Calculations with SevenNet-0 in SevenNet are used to find out which share of Al replaced by Cd brings the distance to the site's neighbours of ScAlN2 (P3m1) to 1.9415 Å, to within 0.0200 Å. Calculations can only be carried out at the following settings: 0, 11.11, 16.67 and 25 %.

The first run, at 16.67 %, gives 2.2876 Å. So far the value is too high, and one run cannot tell which way to go. The second run, at 25 %, gives 2.3378 Å. The change went the wrong way. A run at 0 %, on the other side, gives 1.9539 Å. The result is within the tolerance, so the search is complete after three runs.